Among 11 crystals that contain calcium, the search is for one with a formation energy of -1.572 eV/atom within 0.090 eV/atom, using PBEsol calculations in VASP 6.6.1, one candidate at a time.

Each candidate's mean atomic mass, known beforehand, appears in the table below.

| candidate | mean atomic mass (u) |
|---|---|
| Ca2AsBr (R-3m) | 58.7 |
| CaYSbS (P4/mmm) | 70.7 |
| CaZn3O4 (R3m) | 37.5 |
| CaTi3O6 (P4/mmm) | 28.0 |
| Ca2TiNbO6 (P4/mmm) | 31.7 |
| K2CaC2O6 (R-3m) | 21.7 |
| Ca2RuO4 (Cmce) | 35.0 |
| CaSc2HfO6 (P4/mmm) | 40.4 |
| Ca3La3Pb2 (R-3m) | 118.9 |
| Ca2Y2As2C (P-6m2) | 60.0 |
| Ca2ZnMoO6 (I4/m) | 33.7 |

Guiding the choice is a trend seen in earlier results for crystals that contain calcium, where a higher mean atomic mass mostly goes with a higher formation energy.

Starting with CaSc2HfO6, the calculation gives -2.898 eV/atom.

The value lies below the target, so the search turns to a higher mean atomic mass and takes CaYSbS, at 70.7 u. This gives -1.581 eV/atom.

This meets the target: CaYSbS gives -1.581 eV/atom, after two runs in all.